For In (I4/mmm), the strain along [001] under uniaxial stress is changed until the Fermi velocity is 19.030 ×10⁵ m/s, within 0.030 ×10⁵ m/s. All runs are done with HSE12 in VASP. The structures used here were relaxed with r2SCAN before these calculations were made. Only the values 0, +1, +2 and +3 % can be sampled in the calculations.

The search begins at +2 %, which gives 18.688 ×10⁵ m/s. The value is too low. A second run, at +3 %, is needed to see which way to go. It gives 18.474 ×10⁵ m/s.

A linear estimate from the last two runs puts the target near +0.4 %. The closest setting is 0 %. It gives 19.038 ×10⁵ m/s. The value is within the tolerance. No further runs are needed. The search took three runs.